A band gap of 4.4 eV, within 0.2 eV, is sought among 14 crystals that contain barium. The band gap of each candidate is obtained separately from a PBEsol calculation in VASP.

Earlier calculations give the mean nearest-neighbour distance of each candidate, as listed in the table below.

| candidate | structure | mean nearest-neighbour distance (Å) |
|---|---|---|
| Ba4Se3O | Pm-3m | 3.19 |
| BaSc2Si2O8 | P-3 | 1.77 |
| Ba2LaAg3O7 | Pmmm | 2.21 |
| BaSrHfGeO6 | F-43m | 2.11 |
| BaSrBrN | P2/m | 2.84 |
| BaInH3 | cubic perovskite | 2.29 |
| BaMnPb2 | I4/mmm | 3.06 |
| Ba2VGaO6 | Fm-3m | 2.10 |
| BaTeSe | Cc | 2.89 |
| Ba2WMoO8 | I-4 | 1.94 |
| BaHf2PbO6 | Amm2 | 2.17 |
| BaTa2O6 | Pbam | 2.02 |
| BaHfSO2 | P4/mmm | 2.36 |
| Ba2RuO4 | I4/mmm | 2.19 |

For crystals that contain barium, earlier calculations indicate that where the mean nearest-neighbour distance is larger, the band gap is mostly smaller. This trend steers the search.

1. The search opens with Ba2LaAg3O7, for which the result is 0.0 eV.
2. The value is too low, which points to a smaller mean nearest-neighbour distance. The next choice, BaSc2Si2O8 at 1.77 Å, yields 4.5 eV.

The calculation for BaSc2Si2O8 gives 4.5 eV, close enough to 4.4 eV. In all, two runs were needed.